### Searching films that contain iridium for a wanted density of states near the Fermi level

Using the unnamed code with PBEsol, we calculate the density of states near the Fermi level of 13 films that contain iridium one at a time until one comes within 0.030 states/eV per atom of 0.581 states/eV per atom.

Earlier calculations give the mean nearest-neighbour distance of each candidate, as listed below.

| candidate | crystal structure | film | mean nearest-neighbour distance (Å) |
|---|---|---|---|
| Lu4Zn2CuIr(10-10) | R-3m | 4.1 Å | 2.7152 |
| Al2CoIr(110) | Heusler | 12.4 Å | 2.4809 |
| Ni2PtIrSi4(010) | – | 12 Å, Ir at the surface | 2.2970 |
| TiIrSi2(100) | – | 8 Å, Ir at the surface | 2.4287 |
| Mn2PtIr(001) | C2/m | 4.3 Å | 2.5475 |
| Ni2Ir7Ru5Si14(110) | – | 15 Å, Ni at the surface | 2.4459 |
| Th2CoIr(001) | – | 8 Å, Ir at the surface | 2.7147 |
| CoIrMo2(101) | – | 8 Å, Ir at the surface | 2.5681 |
| ZnGaCuIr(100) | I-4m2 | 7.6 Å | 2.5186 |
| NiIr2Si6(100) | I4/mmm | 5.9 Å | 2.3392 |
| Al4CuIr(100) | I422 | 9.0 Å | 2.4702 |
| VRh5Ir3(100) | – | 8 Å, Ir at the surface | 2.5667 |
| Fe2Co3NiIr(100) | – | 10 Å, Ir at the surface | 2.4336 |

The choice is guided by earlier results for films that contain iridium: those whose mean nearest-neighbour distance is larger mostly have a density of states near the Fermi level that is higher.

Our first calculation, for Lu4Zn2CuIr(10-10), yields 0.840 states/eV per atom. The last result is too high, which points to a crystal with a smaller mean nearest-neighbour distance. For CoIrMo2(101), with 2.5681 Å, we get 1.030 states/eV per atom. Contrary to expectation, CoIrMo2(101) takes us further from the target. The mean nearest-neighbour distance is evidently not the whole story, and the search continues. With the result above the target, we try Fe2Co3NiIr(100), whose mean nearest-neighbour distance of 2.4336 Å is smaller. Its result is 1.117 states/eV per atom. The outcome for Fe2Co3NiIr(100) runs against the rule of thumb, so the mean nearest-neighbour distance cannot be all that matters. We proceed with the remaining candidates. With the result above the target, we try Ni2PtIrSi4(010), whose mean nearest-neighbour distance of 2.2970 Å is smaller. Its result is 0.358 states/eV per atom. A straight line through the last two results puts the target at a mean nearest-neighbour distance of about 2.3371 Å. Of the remaining candidates, NiIr2Si6(100) (2.3392 Å) comes closest, and it gives 0.374 states/eV per atom. The value falls short, so we move to TiIrSi2(100), with a larger mean nearest-neighbour distance of 2.4287 Å, and obtain 0.570 states/eV per atom. That makes it the crystal the search was after, and it ends after six runs.